### Finding the biaxial strain in the (001) plane that gives GaInSb2 (P-4m2) a set volume per atom

For GaInSb2 (P-4m2), we search for the biaxial strain in the (001) plane that brings the volume per atom to 30.020 Å³. A result within 0.030 Å³ counts as a match. The method is LDA, and the program is GPAW 26.7.0. Only the following settings are possible for the runs: -1, -0.5, 0, +0.5 and +1 %.

We begin with a run at 0 %. It gives 30.337 Å³.

It is known that stretching a crystal usually gives it more volume. The current value is too high, so the next setting was -1 %. This run gave 30.040 Å³.

This is within the tolerance of the target, so the search ends.